### Finding a crystal with the wanted maximum zone-centre phonon frequency without LO shift among crystals of three elements

Using PBEsol in SIESTA 5.4.2, we go through 12 crystals of three elements one by one, looking for a maximum zone-centre phonon frequency without LO shift of 946 cm⁻¹ within 30 cm⁻¹. We already have the bulk modulus for all candidates from earlier calculations. Here they are:

| candidate | bulk modulus (GPa) |
|---|---|
| ZrHfN2 (P4/mmm) | 280.18 |
| InCuSn2 (P4/mmm) | 62.98 |
| Li2AgCl3 (Immm) | 38.77 |
| Al2PN (R3m) | 105.85 |
| Cd2SnS3 (P-3m1) | 75.80 |
| Ta2SO4 (C2/m) | 128.95 |
| K4PbP2 (R-3m) | 15.97 |
| In5As2N3 (I-4m2) | 86.03 |
| Re3MoO12 (Im-3m) | 252.52 |
| BiPS4 (I-4) | 39.56 |
| Ge2TeSe (P4/mmm) | 51.42 |
| InBSb2 (C222) | 52.55 |

Earlier results for crystals of three elements show that those with a higher bulk modulus mostly have a higher maximum zone-centre phonon frequency without LO shift, which helps choose where to look next.

1. To start, we calculate In5As2N3 and get 465 cm⁻¹.
2. Below the target. Re3MoO12 has a higher bulk modulus, 252.52 GPa, and gives 957 cm⁻¹.

This is the crystal we were looking for, so the search stops here.